The aim is the biaxial strain in the (100) plane at which HfPtSe4 (C2/m) has a volume per atom of 22.8 Å³ (tolerance 0.1 Å³). Runs were done with rev-vdW-DF2 in VASP 6.6.1. Only -2.4, -1.6, -0.8 and 0 % can be run, and nothing in between.

The initial calculation at 0 % gives 23.5 Å³.

The last value is too high, and stretching a crystal usually gives it more volume. The next setting is therefore −0.8 %, with a result of 23.3 Å³.

Fitting a line through the last two results puts the target near −2.80 %. I ran the nearest setting, −2.4 %: 22.8 Å³.

That is within the tolerance of the target, so the search stops here after three runs.